I want to find which of 15 crystals of space group Pm has a volume per atom of 13.077 Å³, within 0.600 Å³. I calculate the volume per atom for one candidate at a time with PBEsol in VASP 6.6.1.

Known beforehand for all candidates: the mean atomic mass, as follows.

```
candidate	mean atomic mass (u)
Fe3Co2Ni6Pt	69.4
SrHfZnCd3Sb4	115.6
Al2GaIn3As4P2	69.1
MgZn7S8	46.2
YScAlGaN4	35.8
Sc3Al3B2N8	21.8
ZnSnTeSe	97.7
TaCo4Ni3Si4	58.8
Al4CoNi3	42.9
Ga5InAs4N2	65.9
TiNb2WO8	45.5
Si5Ge7	54.1
Al2RhRu	64.5
Si5Ge3PbC3	50.1
Al2InBN4	29.5
```

I go by a trend among crystals of space group Pm: a higher mean atomic mass usually comes with a larger volume per atom.

First run: MgZn7S8, with a volume per atom of 19.667 Å³. Too high. I moved to Sc3Al3B2N8, whose mean atomic mass is lower (21.8 u), and got 10.634 Å³. The last two results point, along a straight line, to a mean atomic mass near 28.4 u. I ran Al2InBN4, whose mean atomic mass is 29.5 u, and got 10.438 Å³. The rule of thumb fails for Al2InBN4: the result moved away from the target. There is more to it than the mean atomic mass. To bring the value up I chose YScAlGaN4, whose mean atomic mass of 35.8 u is higher. Its result is 13.142 Å³. This is within tolerance, so the search ends here after four runs.